Runs with PBE in SIESTA 5.4.2 were made to find the pressure at which Mg2TiGeO6 (R3) had a band gap of 3.55 eV, within 0.01 eV. Structural relaxation had been done earlier with r2SCAN, and those structures were used as input. The set of settings at which runs could be made was restricted to 0, 5, 10, 15 and 20 GPa.

A first calculation was made at 0 GPa. The result was 3.25 eV. The first run sat at one end of the range of settings and fell short of the target. With settings left on one side only, 5 GPa was chosen next. It gave 3.33 eV. A linear estimate from the last two runs put the target at about 18.7 GPa, so the next run was made at the nearest available setting, 20 GPa. It gave 3.55 eV. This was within the tolerance of the target, and the search ended after three runs.